**Ionisation energy across films that contain tellurium**

Among 13 films that contain tellurium, I searched for one with an ionisation energy of 5.423 eV, within 0.050 eV. The calculations used PBEsol in GPAW, one candidate per run. The structures were not relaxed with the method used here. That step was done with r2SCAN. Here is the band gap of each candidate, taken from earlier calculations.

| candidate | crystal structure | film | band gap (eV) |
|---|---|---|---|
| Cd3TeSeS(100) | Imm2 | 6.5 Å | 1.3 |
| ZnHg2Te3(010) | Imm2 | 6.9 Å | 1.0 |
| BeCd4Te3Se2(010) | Cm | 4.3 Å | 2.3 |
| Sn3TeSe2(100) | Immm | 4.4 Å | 0.8 |
| TiRuTe(110) | half-Heusler | 10.7 Å | 0.3 |
| Mg5Te3Se2(100) | C2/m | 18.3 Å | 1.1 |
| Zn2BeTeS2(010) | Imm2 | 5.9 Å | 1.1 |
| Pb2TeS(11-20) | R-3m | 8.9 Å | 1.1 |
| Cd3TeSe2(10-10) | P6_3mc | 7.6 Å | 1.1 |
| GaInTeS2(010) | Imm2 | 7.5 Å | 1.9 |
| MgCdHgTe3(010) | Imm2 | 9.2 Å | 1.3 |
| Cd4TeSeS2(010) | Cm | 8.6 Å | 1.6 |
| GeSnTeSe(11-20) | R3m | 4.2 Å | 0.9 |

Earlier results for films that contain tellurium show that those with a larger band gap mostly have a higher ionisation energy. I used that to choose among the candidates.

1. The search began with TiRuTe(110). That gives 4.122 eV.
2. That is too low. So the next candidate has a larger band gap: Cd4TeSeS2(010), at 1.6 eV. It gives 5.761 eV.
3. That is too high. So the next candidate has a smaller band gap: Cd3TeSeS(100), at 1.3 eV. It gives 5.405 eV.

This is the one. The search among the crystals stops here.